**Matching a target elastic constant C33 across crystals that contain lanthanum**

Which of 10 crystals that contain lanthanum reaches an elastic constant C33 of 95.44 GPa, within 7.00 GPa? We answer this with SevenNet-0 in SevenNet 0.13.0, calculating one candidate at a time. The table below shows the formation energy of each candidate, as found in earlier calculations.

```
candidate,structure,formation energy (eV/atom)
CsLaPb2O6,P4/mmm,-1.5990
KLaSn2O6,P4/mmm,-2.1377
Li3LaBiP,P3m1,-0.8472
CsLaGe2O6,P4/mmm,-1.9597
LaY,P3m1,0.0150
LaLuPCl,R3m,-1.6882
CsLaSn2O6,P4/mmm,-2.0485
LaTiSO2,P4/mmm,-2.5917
LaIn2SiGe,I4mm,-0.3277
Li3LaAsP,P3m1,-1.0204
```

This trend holds for crystals that contain lanthanum in earlier results: as the formation energy gets higher, the elastic constant C33 mostly gets lower. It guides which candidate comes next. The first candidate is LaIn2SiGe, with an elastic constant C33 of 72.45 GPa. The result falls short of the target. We pick Li3LaBiP, with a lower formation energy of -0.8472 eV/atom, and obtain 77.45 GPa. That is too low, so the next candidate has a lower formation energy: Li3LaAsP, at -1.0204 eV/atom. It gives 108.12 GPa. The results so far and the search rule suggest that the wanted crystal should have a formation energy between -1.0204 eV/atom and -0.8472 eV/atom. No untried candidate falls in this range, so the search stops here. Across three runs, the closest value is 108.12 GPa, for Li3LaAsP.